Screening of crystals of space group I4/mmm for a target elastic constant C33

This record covers a search among 12 crystals of space group I4/mmm for an elastic constant C33 of 426.94 GPa within 20.00 GPa. The elastic constant C33 of each candidate was calculated individually, using PBEsol in the unnamed code.

The table below records the volume per atom of each candidate, as obtained in earlier calculations.

| candidate | volume per atom (Å³) |
|---|---|
| ZrV2C3 | 10.174 |
| NiAgRu2 | 13.401 |
| CsRe2P2 | 21.828 |
| Ta8Au | 17.541 |
| HfCu2Si2 | 13.864 |
| V2Ga | 13.454 |
| Ni8W | 10.857 |
| Al4Co2AgRu | 12.768 |
| YSc2AlN4 | 11.424 |
| ThRu2Ge2 | 17.846 |
| Mg4Bi2O | 20.231 |
| Nb2MoCN2 | 10.455 |

Among crystals of space group I4/mmm, earlier data showed volume per atom and elastic constant C33 mostly moving in opposite directions: a larger volume per atom usually meant a lower elastic constant C33. Candidates were picked accordingly. Run one was done for Nb2MoCN2 and gave 586.31 GPa. Too high. The next candidate, V2Ga, had a larger volume per atom (13.454 Å³) and gave 264.81 GPa. By linear estimate, the target corresponded to a volume per atom of about 11.942 Å³. YSc2AlN4 was the closest remaining match at 11.424 Å³ and gave 438.22 GPa. This crystal satisfied the criterion, and the search was closed.